The aim is to find the strain along [100] under uniaxial stress at which the transverse strain of B3AsP2 (I-4m2) reaches -0.278 %, to within 0.030 %. The transverse strain is calculated with MACE-MPA-0+D3(BJ) in MACE 0.3.16. Calculations are available only at the following settings: -1, -0.5, +0.5 and +1 %.

A first calculation at +0.5 % gives -0.145 %.

It is known that a crystal that is stretched in one direction usually shrinks across it. With the current value too high, the next run therefore uses +1 % and returns -0.287 %.

With -0.287 % at +1 %, the target is reached.